## Search over biaxial strain in the (0001) plane for a chosen mean nearest-neighbour distance of Co3Mo (P6_3/mmc)

The question is which biaxial strain in the (0001) plane brings the mean nearest-neighbour distance of Co3Mo (P6_3/mmc) to 2.4494 Å, within 0.0009 Å. Each run uses PBEsol in VASP 6.6.1. The search is limited to runs at -0.5, 0, +0.5 and +1 %.

At 0 %, the result is 2.4595 Å.
The current value is too high. As stretching a crystal usually moves its atoms apart, the search steps to -0.5 % and obtains 2.4500 Å.
This is within tolerance of the target, 2.4494 Å, and the search ends after two runs.